### Finding the share of Si replaced by Ge that gives ZrHfCo4Si4 (Cmmm) the wanted volume per atom

To find the share of Si replaced by Ge that brings the volume per atom of ZrHfCo4Si4 (Cmmm) to 13.369 Å³, within a tolerance of 0.050 Å³, a sequence of PBEsol calculations was run with GPAW 26.7.0. It should be kept in mind that the available settings are limited to 0, 25, 50, 75 and 100 %.

The first run, at 50 %, gives 13.652 Å³. The result exceeds the target, but one run alone does not reveal which way to move, so a further calculation at 100 % follows and gives 14.177 Å³. Linear estimation from the two most recent results places the target near 23 %. The closest setting on offer is 25 %, where the result is 13.396 Å³. The result is therefore close enough to the target, and the search concluded after three runs.